This study seeks the biaxial strain in the (001) plane that brings the mean nearest-neighbour distance of TaNbAl4Ni2 (Cm) to 2.69 Å, within 0.01 Å, by means of PET-OMat-S calculations with UPET 0.3.1. In the present work, only the settings 0, +0.75, +1.5 and +2.25 % were accessible to calculation.

An initial calculation at +2.25 % yields 2.63 Å.

A result that is too low at the outermost setting leaves only one direction open. The subsequent run therefore used +0.75 %, for which the value was 2.67 Å.

A linear estimate from the last two runs gives about 0.00 %. The nearest setting that can be used is 0 %, yielding 2.69 Å.

This value lies within the tolerance, and the search therefore ends after three runs.